### Setting the mean nearest-neighbour distance of GdInCuO4 (I4mm) by pressure

Using MACE at the MACE-MPA-0 level, we searched for the pressure giving GdInCuO4 (I4mm) a mean nearest-neighbour distance of 2.0953 Å, within 0.0010 Å. The settings open to us are limited to 0, 2, 4 and 6 GPa.

At 0 GPa the result is 2.1126 Å. At this stage the value is too high. Given that pressure usually brings the atoms closer together, the next setting is 2 GPa, at 2.1056 Å. Right direction, not far enough: the run at 4 GPa yields 2.0990 Å. Linearly, the target should lie near 5.1 GPa. The closest setting available is 6 GPa, and it gives 2.0928 Å. Neither 4 GPa nor 6 GPa gets within the tolerance of the target, although 2.0953 Å lies between their results and the two settings are neighbours. The nearer is 6 GPa, giving 2.0928 Å. Interpolating linearly gives about 5.2 GPa.